We determine at what strain along a shortest lattice vector under uniaxial stress the minimum direct gap of Bi2S3 (single layer) comes to 1.13 eV within a tolerance of 0.01 eV. The calculations are carried out with LDA in CP2K. Only the settings 0, +1.5, +3 and +6 % are admissible in the runs, which means that the search proceeds over these values alone.

Starting at +1.5 %, we obtain 1.34 eV. The result lies above the target. One run alone does not reveal the direction in which to move, so we try +3 % next and obtain 1.29 eV.

The linear estimate from the last two runs places the target at roughly +7.8 %, so the next run is made at +6 %, the nearest setting available. It gives 1.13 eV. The target of 1.13 eV is thus met within the tolerance, which concludes the search.

The following table gives every run of the procedure in the sequence in which it was performed.

| strain (%) | minimum direct gap (eV) |
|---|---|
| 1.5 | 1.34 |
| 3 | 1.29 |
| 6 | 1.13 |